Using the unnamed code with rVV10, I went through 13 crystals that contain tin one at a time to find one with a minimum direct gap of 1.81 eV, within 0.06 eV.

The table lists the formation energy of each candidate, known from previous calculations.

```
candidate      structure  formation energy (eV/atom)
Sn3Pb3Te3SeS2         Cm                      −0.462
TiSn3Se3S5          P3m1                      −0.611
GeSn3O4             P4mm                      −1.376
PtSn2Se3S3            Cm                      −0.405
SnBiSbS4             R3m                      −0.474
ZrSnS4             P-3m1                      −1.100
MgSn3O4             P4mm                      −1.674
Cd3Sn5O8              Cm                      −1.222
Si4Sn4Te9S3           P1                      −0.233
GeSnS2            Pmc2_1                      −0.522
SnHCl2            P2_1/c                      −0.623
AlSnTe3            P-31m                      −0.189
ZrSn3S8            P-3m1                      −0.799
```

For crystals that contain tin, previous results show the minimum direct gap is mostly smaller where the formation energy is higher. We use this to pick the next candidate.

I started with SnBiSbS4, which gives a minimum direct gap of 0.49 eV. The result is below the target, so the next candidate should have a lower formation energy. Cd3Sn5O8 has −1.222 eV/atom and comes out at 0.63 eV. Too low. Going to a lower formation energy, I picked MgSn3O4 (−1.674 eV/atom), which gives 1.81 eV. This result fits, so this crystal is the answer and the search ends.